Screening point defects in crystals that contain sulfur for a specified maximum gap near the Fermi level

To find a crystal with a maximum gap near the Fermi level of 0.45 eV, within 0.05 eV, among 9 point defects in crystals that contain sulfur, the candidates are calculated successively with PBEsol in Quantum ESPRESSO.

The change in volume per atom of each candidate is known from earlier calculations and is listed below.

```
candidate    crystal structure                      defect  change in volume (%)
Zn3SeS2                   P3m1  Cd-doped, cell of 36 atoms                   1.4
Zn2Cd4Se3S3               P3m1   P-doped, cell of 36 atoms                  -0.1
Zn3HgSe2S2                Pmm2   P-doped, cell of 32 atoms                   0.1
Be3CdSe3S                  R3m  Sb-doped, cell of 32 atoms                   2.5
VTl3S4                   I-43m  Se-doped, cell of 32 atoms                   0.5
ZrSO                     P2_13  Sb-doped, cell of 24 atoms                   2.3
Cu2ZnSnS4                  I-4  Se-doped, cell of 40 atoms                  -0.2
Pb3SeS2                  P-3m1                    8.33% Sb                  -0.6
CdS                   wurtzite  Au-doped, cell of 36 atoms                  -0.7
```

Previous results for point defects in crystals that contain sulfur indicate that the maximum gap near the Fermi level is mostly larger where the change in volume per atom is larger. This relation informs the selection.

The first calculation, for Pb3SeS2 with 8.33% Sb, gives a maximum gap near the Fermi level of 0.24 eV. Since the value falls short of the target, the next candidate should have a larger change in volume per atom. The choice falls on P-doped Zn3HgSe2S2 (0.1 %), which gives 0.63 eV. Drawing a straight line through the two most recent results, the target corresponds to a change in volume per atom of approximately -0.2 %. The closest remaining candidate is Se-doped Cu2ZnSnS4, at -0.2 %, which gives 0.37 eV. This result is too low, so a crystal with a larger change in volume per atom is taken next: P-doped Zn2Cd4Se3S3, with a change in volume per atom of -0.1 %. It gives 0.56 eV. On the basis of the results obtained so far and the criterion that guided the search, the desired crystal would be expected to have a change in volume per atom between -0.2 % and -0.1 %. None of the remaining candidates falls within this interval, and the search therefore ends without a match. The closest result was that of Se-doped Cu2ZnSnS4, at 0.37 eV.